**Screening crystals of space group C2/m by mean nearest-neighbour distance**

The target was a mean nearest-neighbour distance of 2.0321 Å, within 0.0500 Å, among 14 crystals of space group C2/m. Calculations used MACE-MPA-0+D3(BJ) in MACE 0.3.16, one candidate at a time. The candidates and their known mean atomic masses are listed below.

| candidate | mean atomic mass (u) |
|---|---|
| TiSn2S6 | 53.07 |
| Sb2Te3 | 125.26 |
| GaCuBr4 | 75.48 |
| Zn2P2O7 | 27.70 |
| RbK5Cl6 | 41.14 |
| SiGe3O8 | 31.16 |
| CaMg2Hg3O6 | 65.54 |
| K2LaScTe4 | 96.56 |
| InTe | 121.21 |
| MgZnO2 | 30.42 |
| YSc2N3 | 36.81 |
| NbGaO4 | 37.77 |
| PbSbS2Br | 94.60 |
| GeSnF8 | 34.33 |

For crystals of space group C2/m, earlier results indicated that the mean nearest-neighbour distance was mostly larger when the mean atomic mass was higher. Candidates were picked on that basis. For Sb2Te3, the first candidate, the result was 2.9120 Å. Above target, so the search moved to a lower mean atomic mass: CaMg2Hg3O6 (65.54 u) gave 2.0487 Å. It matched 2.0321 Å within the tolerance, which identified it as the crystal looked for. The search took two runs.